Searching crystals of space group Ama2 for a target longitudinal speed of sound

For 11 crystals of space group Ama2, PET-OMat-S calculations in UPET 0.3.1 determine the longitudinal speed of sound one crystal at a time until one matches 5.2 km/s within 0.1 km/s. Below, we list the mean atomic mass that is already known for each candidate.

| candidate | mean atomic mass (u) |
|---|---|
| NbV2Ga | 66.1 |
| MgGePb2N4 | 70.9 |
| NbV2Zn | 65.0 |
| GaCuSiSe4 | 68.2 |
| CdAg2SnSe4 | 95.3 |
| CuAgHgGeTe4 | 119.4 |
| Ni2CuSn | 74.9 |
| BeCu2SnSe4 | 71.3 |
| Zn2GeSnAs4 | 77.7 |
| CdAg2SnTe2Se2 | 107.5 |
| CuAgHgGeSe4 | 95.1 |

In earlier results, crystals of space group Ama2 whose mean atomic mass is higher mostly show a longitudinal speed of sound that is lower. The choice of candidates relies on this.

CuAgHgGeTe4 comes first and gives a longitudinal speed of sound of 2.9 km/s. To raise the value, the next candidate is MgGePb2N4, with a lower mean atomic mass of 70.9 u. It gives 4.3 km/s. Since the value is too low, we move to a lower mean atomic mass and calculate NbV2Zn (65.0 u), which yields 5.2 km/s. The result falls within the tolerance of the target, so this crystal is the one sought, found after three runs.